# Screening films that contain oxygen for a target work function

Calculations with PBEsol in VASP were run on one candidate at a time to find which of 14 films that contain oxygen had a work function of 3.13 eV, within 0.10 eV. For each candidate, mean nearest-neighbour distance was available from earlier calculations and is shown here.

```
candidate         crystal structure                    film  mean nearest-neighbour distance (Å)
MgNiO2(001)                       –  8 Å, Ni at the surface                                2.058
TiRuO4(010)                    Cmmm                   6.6 Å                                1.870
Na2LiSbO4(11-20)              P-6m2                   9.0 Å                                1.995
IrO2(001)                    rutile                   9.5 Å                                1.927
Nb2Ge3O10(001)                    –  7 Å, Nb at the surface                                1.895
CdCu2O3(001)                      –  7 Å, Cu at the surface                                2.128
TiCoO3(0001)                    R-3                  18.4 Å                                1.892
Ti2CO(10-10)                   R-3m                   3.5 Å                                1.973
CuAgO4(110)                    Imma                   4.1 Å                                1.783
LaO(110)                  rock salt                  10.8 Å                                2.467
MgCuO2(100)                  Pmn2_1                   8.3 Å                                1.894
CeRuPO(100)                  P4/nmm                   7.9 Å                                2.255
La2BiO2(101)                 I4/mmm                   3.9 Å                                2.466
Gd2BiO2(101)                 I4/mmm                   7.4 Å                                2.396
```

Among films that contain oxygen, a larger mean nearest-neighbour distance had mostly gone with a smaller work function in earlier results, and the choice was guided by this.

For the first candidate, IrO2(001), the calculated work function was 5.06 eV. To bring the value down toward the target, CeRuPO(100) was taken next for its larger mean nearest-neighbour distance of 2.255 Å. The result was 3.82 eV. A straight line through the last two results gave about 2.438 Å for the mean nearest-neighbour distance at the target. The candidate left closest to this was La2BiO2(101), at 2.466 Å, and it gave 3.12 eV. With a result within the tolerance around the target of 3.13 eV, this crystal was taken as the match after three runs.